## Screening crystals that contain silicon for a target Young's modulus

Which of 8 crystals that contain silicon has a Young's modulus of 192.3 GPa, to within 9.0 GPa? To answer this, the Young's modulus is calculated for one candidate at a time, with PET-OMAD-S in UPET. Earlier calculations give the volume per atom for every candidate, as set out in the following table.

| candidate | structure | volume per atom (Å³) |
|---|---|---|
| VW2Si3 | Cm | 13.83 |
| HfTiWSi6 | P2 | 14.24 |
| Hf2Si2SeS | P4mm | 16.93 |
| Li2HgSiSe4 | Aem2 | 23.89 |
| TaMoSi | Fmmm | 14.99 |
| Si7PbC8 | R3m | 11.20 |
| Zr3Si3N8 | P-6 | 13.49 |
| Mg3Cd5Si4 | P-43m | 21.07 |

The choice is guided by earlier results for crystals that contain silicon, in which those with a larger volume per atom mostly have a lower Young's modulus.

The search begins with Si7PbC8, for which the calculation gives 341.4 GPa. That is too high, so the next candidate is a crystal with a larger volume per atom: Hf2Si2SeS, whose volume per atom is 16.93 Å³. It gives 197.8 GPa. This is the crystal that was sought, so the search stops after two runs.